Question: at which thickness of a film with (010) faces does the band gap of MgZnO2 (Pmc2_1) reach 3.509 eV, within 0.020 eV? Calculations with HSE06@PBE in GPAW answer it. All calculations use structures relaxed earlier with r2SCAN. Runs are possible only at the following settings: 5.6, 11.2, 16.8 and 22.4 Å.

At 16.8 Å the first run gives 3.471 eV.
The value is below the target, but one run cannot show the direction. At 22.4 Å the result is 3.449 eV.
The last step went the wrong way. The next run, on the other side, is at 11.2 Å and gives 3.512 eV.
This matches the target of 3.509 eV within the tolerance, so the search ends after three runs.

Summary of all runs, in chronological order:

\begin{tabular}{lr}
\hline
thickness (Å) & band gap (eV) \\
\hline
16.8 & 3.471 \\
22.4 & 3.449 \\
11.2 & 3.512 \\
\hline
\end{tabular}